For Ga2Cu (P4/mmm), the aim was to find the biaxial strain in the (001) plane at which the volume per atom reaches 15.278 Å³, to within 0.020 Å³. The calculations were made with vdW-DF-cx in SIESTA. The calculations can only be carried out at -2.25, -1.5, -0.75 and 0 %, so the answer is limited to these settings.

The first run, at 0 %, gave 15.441 Å³. It is known that stretching a crystal usually gives it more volume. As the value was too high, the next run used −0.75 %, and the result was 15.281 Å³. As this is within the tolerance, no further runs were needed. The search took two runs in total.